The aim was to find, among 11 crystals of space group Pmmm, a crystal whose Debye temperature is 385.1 K to within 10.0 K. Each candidate was calculated separately using PET-OMat-S in UPET. For each candidate, the mean nearest-neighbour distance from earlier calculations is as follows.

```
candidate    mean nearest-neighbour distance (Å)
Fe2Co3Ni2Pt                               2.5009
SrCaAsCl                                  2.9187
ErTiC4                                    1.8545
Fe2CoPt                                   2.5327
Ta3Nb4W                                   2.8362
LiLaCdP2                                  2.6494
NbCoNiRu                                  2.6454
YSc2InN4                                  2.3164
YSc2GaN4                                  2.2257
YSc2AlN4                                  2.1900
AlCuIr                                    2.5153
```

Among crystals of space group Pmmm, a larger mean nearest-neighbour distance has generally gone together with a lower Debye temperature in earlier results. The selection here is guided accordingly.

1. For the first candidate, NbCoNiRu, the Debye temperature comes out as 473.7 K.
2. The value is too high. Moving to a larger mean nearest-neighbour distance, the next candidate was Ta3Nb4W, with 2.8362 Å, and it gave 179.3 K.
3. A linear estimate from the last two points places the target near a mean nearest-neighbour distance of 2.7028 Å. The closest remaining candidate is LiLaCdP2, at 2.6494 Å, which yielded 301.1 K.

I have to report that the search did not turn up the crystal. From the data collected so far, and following the selection rule, its mean nearest-neighbour distance ought to lie between 2.6454 Å and 2.6494 Å. No candidate that has not yet been tried sits in that window. For reference, the closest result was 301.1 K for LiLaCdP2.